Which strain along [010] under uniaxial stress gives TiSi2 (Fddd) a volume per atom of 14.391 Å³, within 0.008 Å³? Runs with SevenNet-0 in SevenNet 0.13.0 settle it. Runs are possible only at the following settings: 0, +0.75, +1.5 and +2.25 %.

First run: 0 %, result 14.229 Å³. So far the result is too low. Because stretching a crystal usually gives it more volume, the search moves to +1.5 %, which gives 14.332 Å³. The last two results, joined by a straight line, hit the target at about +2.36 %. A run at +2.25 %, the nearest setting, gives 14.388 Å³. That result is close enough to 14.391 Å³. The search stops after three runs.